Searching among films with (010) faces for a chosen net spin moment per atom

The aim is to find which of 10 films with (010) faces has a net spin moment per atom of 0.358 μB, within 0.060 μB. The net spin moment per atom is calculated for one candidate at a time, with PBE in Quantum ESPRESSO.

Earlier calculations provide the density of states near the Fermi level of the candidates. The following table summarises them.

| candidate | crystal structure | film | DOS within 0.2 eV of the Fermi level (states/eV per atom) |
|---|---|---|---|
| Co4Pd(010) | Immm | 5.3 Å | 1.442 |
| VBiN2F2(010) | Cmmm | 7.5 Å | 0.463 |
| Fe3Co2Ni(010) | Cmmm | 11.7 Å | 0.956 |
| FeCoB(010) | Ima2 | 5.0 Å | 0.847 |
| Ni2Pt(010) | P2_1/m | 5.3 Å | 1.942 |
| HfTi2TaSi4(010) | – | 10 Å, Ta at the surface | 0.677 |
| CoNiF4(010) | Cmmm | 10.0 Å | 0.599 |
| Fe3Co5W2(010) | – | 10 Å, W at the surface | 1.202 |
| Co3NiCu(010) | Imm2 | 3.5 Å | 1.359 |
| MnReW2(010) | – | 9 Å, Mn at the surface | 0.969 |

The choice of candidates rests on earlier results for films with (010) faces. In these, the net spin moment per atom is mostly larger where the density of states near the Fermi level is higher. The first candidate is Co3NiCu(010). Its net spin moment per atom comes out as 1.250 μB. The result is above the target. The next candidate, HfTi2TaSi4(010), has a lower density of states near the Fermi level of 0.677 states/eV per atom and gives 0.048 μB. Line through the last two results: density of states near the Fermi level ≈ 0.853 states/eV per atom. Nearest candidate left is FeCoB(010) at 0.847 states/eV per atom. It gives 1.140 μB. The search ended after three runs without a match. The results so far and the rule that guided the search place the wanted crystal at a density of states near the Fermi level between 0.677 states/eV per atom and 0.847 states/eV per atom. None of the untried candidates has a density of states near the Fermi level in that interval. The closest result was that of HfTi2TaSi4(010), at 0.048 μB.